## The band gap of ScTaO4 (P2/c) as a function of biaxial strain in the (100) plane

Goal: a band gap of 4.106 eV for ScTaO4 (P2/c), within 0.007 eV, by choice of biaxial strain in the (100) plane. The runs are done with PBEsol in GPAW. Only the settings -0.8, 0, +0.8 and +1.6 % are available for runs.

The search begins at 0 %, with a result of 4.075 eV. Too low, but a single point does not tell the direction. The second run, at -0.8 %, gives 4.109 eV. The result lies within the tolerance, and the target of 4.106 eV is met after two runs. For exactly 4.106 eV, interpolation between the runs gives a setting of about -0.729 %.